We sought the biaxial strain in the (0001) plane at which the transverse speed of sound of MgGeN2 (R-3m) reaches 4.8 km/s to within 0.1 km/s, using PBEsol calculations in Quantum ESPRESSO. Runs are available at -1.5, 0, +1.5 and +3 % and at no other settings.

An initial calculation at 0 % returned 5.3 km/s. As this exceeds the target and the direction of change was not yet known, we performed a further calculation at -1.5 %, which yielded 5.5 km/s. A linear estimate based on the last two runs places the target near +3.7 %. We therefore calculated at +3 %, the closest available setting, and obtained 4.8 km/s. The result is within the tolerance, and no further runs were needed. In total the search took three runs.

The runs set out above are listed again below, in the order in which they were completed.

```
strain (%)  transverse speed of sound (km/s)
0                                        5.3
-1.5                                     5.5
3                                        4.8
```